### Finding the right thickness of a film with (001) faces for a target mean nearest-neighbour distance of CoSi (P2_13)

We want to find the thickness of a film with (001) faces at which CoSi (P2_13) has a mean nearest-neighbour distance of 2.307 Å, to within 0.001 Å. The calculations use PBE in CP2K 2026.2. Keep in mind that the runs are limited to 4.4, 6.6, 8.9 and 11.1 Å.

At 4.4 Å, the first result is 2.288 Å. We started at the edge of the range and landed too low. From here the search can only go one way, so we try 6.6 Å. This gives 2.304 Å.

Right direction, too small a step. Going on to 8.9 Å gives 2.307 Å. That is within the tolerance, so the search ends here after three runs.